Looking through crystals that contain arsenic for the right effective electron mass

Here is how I searched 8 crystals that contain arsenic for an effective electron mass of 1.0 mₑ, to within 0.1 mₑ. Each candidate was calculated separately with PBEsol in ABINIT. I already had the minimum direct gap of every candidate from previous calculations, listed below.

| candidate | minimum direct gap (eV) |
|---|---|
| AlGa2As2P (Cm) | 1.24 |
| Ga2In2AsP3 (Pmm2) | 0.52 |
| NbAsO4 (Cmmm) | 0.58 |
| Al3InSb2As2 (P-4m2) | 0.83 |
| Al2InAsP2 (Imm2) | 1.14 |
| AlGaInAs3 (Cm) | 0.50 |
| AlGa2As3 (P6_3mc) | 0.70 |
| ScAsO4 (I-4) | 4.80 |

Earlier results for crystals that contain arsenic show that those with a larger minimum direct gap mostly have a larger effective electron mass, so I used that to guide my choice. I began with Ga2In2AsP3 and found an effective electron mass of 0.1 mₑ. As the last result was too low, the search moved to a larger minimum direct gap and took ScAsO4 (4.80 eV), giving 1.0 mₑ. So this is the crystal I was looking for, and I stopped after two runs.